Among 14 films that contain silicon, we look for an ionisation energy of 10.273 eV, to within 0.200 eV, running PBE0@PBE in GPAW for one candidate after another. Before the calculations, each structure was relaxed with PBEsol. Listed below is the band gap for each candidate, taken from earlier calculations.

| candidate | crystal structure | film | band gap (eV) |
|---|---|---|---|
| HfSiO4(110) | I4_1/amd | 7.0 Å | 6.853 |
| SiGe(110) | zinc blende | 11.7 Å, H-capped | 2.197 |
| SnSiO4(100) | Pmn2_1 | 4.4 Å | 2.078 |
| SiS2(110) | I-42d | 7.6 Å | 4.153 |
| SiGeO4(110) | I4_1md | 6.5 Å | 5.628 |
| Si3Ge2(100) | C2/m | 9.8 Å, H-capped | 2.248 |
| Si3Br(111) | – | 9 Å, H-capped, Br at the surface | 2.156 |
| Si2Ge3Sn(010) | Imm2 | 12.1 Å, H-capped | 1.875 |
| Si2Ge(110) | C2/m | 11.1 Å, H-capped | 2.435 |
| Y2Si2O7(110) | C2/m | 10.7 Å | 6.709 |
| Si3N4(0001) | P6_3/m | 7.3 Å | 4.084 |
| Si5Ge(010) | Imm2 | 5.8 Å, H-capped | 2.780 |
| In2Si2O7(110) | C2/m | 15.6 Å | 4.914 |
| SiCO4(110) | C222_1 | 4.4 Å | 9.081 |

Guiding the choice is a trend from earlier results for films that contain silicon: those with a larger band gap mostly have a higher ionisation energy.

Starting with Si2Ge3Sn(010) gives 4.836 eV. Below target, so the search moves to a larger band gap: HfSiO4(110) at 6.853 eV gives 9.525 eV. With the value too low, SiCO4(110) is tried next for its larger band gap of 9.081 eV. Result: 10.374 eV. This is the crystal that was looked for. It meets 10.273 eV, and the search needed three runs.